Target: a maximum zone-centre phonon frequency without LO shift of 248 cm⁻¹, within 9 cm⁻¹, among 11 crystals that contain europium. Candidates are calculated one at a time with PET-OMat-S in UPET 0.3.1. Previously calculated bulk moduli of the candidates are as follows.

```
candidate  structure  bulk modulus (GPa)
BaEuNi4P4       C2/m                  72
BaEuAl8         Cmmm                  54
KEuAu2As2      P-3m1                  41
CaEuAl8         Cmmm                  57
EuSiN2          P3m1                 114
EuPbTe2         R-3m                  36
KEuNi2As2      P-3m1                  49
NaEuInHg      P4/nmm                  25
LaEuAl8         Cmmm                  64
KEuCu5Pd5       Cmm2                  92
EuPd2Ge2      P4/nmm                  90
```

The choice relies on earlier results for crystals that contain europium: where the bulk modulus is higher, the maximum zone-centre phonon frequency without LO shift is mostly higher.

The search begins with CaEuAl8, which gives 387 cm⁻¹. Too high. Next is KEuAu2As2, with the lower bulk modulus of 41 GPa, giving 165 cm⁻¹. By a linear estimate from the last two results, the target lies at about 47 GPa in bulk modulus. Next is KEuNi2As2 (49 GPa): 249 cm⁻¹. This crystal matches the target of 248 cm⁻¹. The search ends after three runs.